Selecting a crystal with a target shear modulus from crystals of space group Imm2 that contain phosphorus

Which of 9 crystals of space group Imm2 that contain phosphorus reaches a shear modulus of 50 GPa, within 3 GPa? To answer this, the shear modulus is calculated with PBE in the unnamed plane-wave code, one candidate after another.

As a starting point, the table below collects the formation energy of each candidate, as obtained in earlier calculations.

| candidate | formation energy (eV/atom) |
|---|---|
| Al2Ga2InP5 | -0.4615 |
| Al2GaP3 | -0.5672 |
| GaIn2As2P | -0.2655 |
| Al5AsP4 | -0.6042 |
| In5AsP4 | -0.2394 |
| Ga5AsP4 | -0.4123 |
| Ta2AsP | -0.7427 |
| TaNbAsP | -0.8068 |
| Al3As2P | -0.5358 |

For crystals of space group Imm2 that contain phosphorus, earlier results indicate that a higher formation energy mostly comes with a lower shear modulus. This relation is used to direct the search. The search begins with TaNbAsP, whose shear modulus comes out as 104 GPa. Because the value exceeds the target, Al2Ga2InP5 is tried next, since its formation energy of -0.4615 eV/atom is higher. It returns 44 GPa. A linear estimate from the two latest results gives a formation energy of about -0.4960 eV/atom for the target, and Al3As2P, which at -0.5358 eV/atom comes nearest among the remaining crystals, gives 42 GPa. With Al3As2P, the result moves away from the target rather than towards it, indicating that the formation energy is not the whole story. The search continues with the remaining candidates. Because the value is below the target, Al2GaP3 is tried next, since its formation energy of -0.5672 eV/atom is lower. It returns 48 GPa. This is accordingly the crystal that the search set out to find.